### Finding the biaxial strain in the (11-20) plane that gives ZnNiSn2 (P-3m1) a chosen mean nearest-neighbour distance

We want the biaxial strain in the (11-20) plane that brings the mean nearest-neighbour distance of ZnNiSn2 (P-3m1) to 2.5390 Å, to within 0.0010 Å. Calculations with PBEsol in SIESTA 5.4.2 are used to find it. The workflow can run calculations only at -1.5, -1, -0.5 and 0 %.

The first run, at 0 %, gives 2.5561 Å. So far the result is too high, and stretching a crystal usually moves its atoms apart. The search therefore moves to -1 %, on the side that corrects this, and obtains 2.5391 Å. That is close enough to 2.5390 Å to fall within the tolerance, and the search stops after two runs.